## Adjusting biaxial strain in the (110) plane to reach a target mean nearest-neighbour distance in Ba2CaWO6 (I4/m)

At which biaxial strain in the (110) plane does Ba2CaWO6 (I4/m) have a mean nearest-neighbour distance of 2.122 Å, to within 0.001 Å? Calculations with PET-OMAD-S in UPET are used to answer this. We can run the calculations at -1.2, 0, +1.2 and +2.4 %, and at no other settings.

The search begins at 0 %, which gives 2.134 Å. The value so far is too high. Because stretching a crystal usually moves its atoms apart, the next run uses -1.2 %, which gives 2.122 Å. With this result inside the tolerance, no further runs are needed.